# A target band gap among crystals that contain sulfur

We ask which of 9 crystals that contain sulfur has a band gap of 1.79 eV, within 0.10 eV. We compute the band gap for one candidate at a time with HSEsol in VASP. Before computing these properties, we relaxed each structure with PBEsol.

We list the candidates together with their known mean atomic masses.

\begin{tabular}{lr}
\hline
candidate & mean atomic mass (u) \\
\hline
NaInS2 (R-3m) & 50.5 \\
FeS2 (Pa-3) & 40.0 \\
Cu2ZnSnS4 (I-4) & 54.9 \\
Eu3SO2 (P-3m1) & 86.7 \\
TiSn3Se4S4 (R3m) & 70.7 \\
CdS (wurtzite) & 72.2 \\
Mg3SeS2 (I-4m2) & 36.0 \\
ScBiSO2 (Cmcm) & 63.6 \\
Sn2TeS (Pm) & 99.3 \\
\hline
\end{tabular}

Earlier results for crystals that contain sulfur show that a higher mean atomic mass mostly goes with a smaller band gap. This trend guides the choice of candidates.

Cu2ZnSnS4 is calculated first. The result is 1.24 eV. The value lies below the target, so we move to a lower mean atomic mass. FeS2 has 40.0 u and gives 1.79 eV. This crystal is therefore the one sought, and the search ends.